**Tuning the mean nearest-neighbour distance of Ba3ZrTi2O9 (Amm2) by biaxial strain in the (100) plane**

I now ask what biaxial strain in the (100) plane brings the mean nearest-neighbour distance of Ba3ZrTi2O9 (Amm2) to 2.105 Å, allowing a tolerance of 0.001 Å. To find out, I carried out a series of PBE calculations in VASP. The available data are limited to the settings 0, +1, +2 and +3 %.

At +1 %, the starting point, the result is 2.114 Å.

The result exceeds the target. To learn which way to proceed, I ran a second calculation at +3 %, with the result 2.105 Å. That is close enough to 2.105 Å, and the search is complete.